# Screening films with (010) faces that contain tellurium for ionisation energy

Calculations with PBE in SIESTA, carried out for one candidate at a time, are used to find which of 13 films with (010) faces that contain tellurium has an ionisation energy of 4.589 eV within 0.040 eV.

The band gap of every candidate is known from earlier calculations and is given in the following table.

| candidate | crystal structure | film | band gap (eV) |
|---|---|---|---|
| Bi2Sb2Te3Se3(010) | Cm | 8.4 Å | 0.99 |
| Pb3TeSeS(010) | Imm2 | 9.5 Å | 0.88 |
| Ge2BiSbTe5(010) | Cm | 6.2 Å | 0.84 |
| Ag2Te(010) | P2_1/c | 6.8 Å | 0.88 |
| TlAgTe(010) | Pnma | 7.4 Å | 1.00 |
| Na2Au2TeSe(010) | Amm2 | 7.0 Å | 1.56 |
| Mg2Cd3Te4Se(010) | Cm | 6.9 Å | 1.99 |
| Ge2TeS(010) | Cm | 6.0 Å | 0.85 |
| InCuTe2(010) | C2/m | 4.1 Å | 1.68 |
| Sb2Te2Se(010) | Pm | 14.7 Å | 0.37 |
| Pt3Te4Se2(010) | Cm | 4.0 Å | 0.78 |
| BiSb3Te4Se2(010) | Cm | 8.4 Å | 1.02 |
| MgZnCd2Te4(010) | Cm | 4.6 Å | 2.48 |

The choice of candidates rests on a trend seen in earlier results for films with (010) faces that contain tellurium, where a larger band gap mostly comes with a higher ionisation energy.

Na2Au2TeSe(010) is taken first and gives 4.946 eV.

This is too high, so a crystal with a smaller band gap is taken next: Pb3TeSeS(010), whose band gap is 0.88 eV. It gives 4.579 eV.

With its result inside the tolerance, this crystal is the one sought, and no further candidates are examined.